Finding the biaxial strain in the (100) plane at which MgGeO3 (Cmcm) reaches a given maximum zone-centre phonon frequency without LO shift

Using r2SCAN in the unnamed plane-wave code, we search for the biaxial strain in the (100) plane at which the maximum zone-centre phonon frequency without LO shift of MgGeO3 (Cmcm) lies within 2 cm⁻¹ of 765 cm⁻¹. Only the settings -1, -0.5, 0, +0.5 and +1 % are open to calculation, so the search proceeds over this list alone.

We begin at −1 % and obtain 779 cm⁻¹.

The first run sat at the very edge of the available settings, and its value came out too high. That leaves only one direction in which to move, so the next run uses 0 %. The result is 754 cm⁻¹.

Drawing a straight line through the last two results, we expect the target near −0.44 %. We therefore run at −0.5 %, the closest setting available, and obtain 766 cm⁻¹.

The run at −0.5 % gives 766 cm⁻¹, which is close enough to 765 cm⁻¹, so the search ends after three runs.